The task is to find the biaxial strain in the (001) plane at which the minimum direct gap of BP (zinc blende) reaches 3.151 eV, to within 0.020 eV. Calculations with PBE in Quantum ESPRESSO are used to answer it. For this study, calculations are possible at 0, +0.8, +1.6 and +2.4 % and at no other setting.

The initial run was made at 0 % and gave 3.401 eV. Because the first setting was at the edge of the range and its value was too high, the remaining settings all lie in one direction. +0.8 % follows and returns 3.268 eV. Drawing a straight line through the two most recent results puts the target near +1.50 %. At +1.6 %, the closest available setting, the result is 3.139 eV. The value falls within tolerance, which concludes the search after three runs.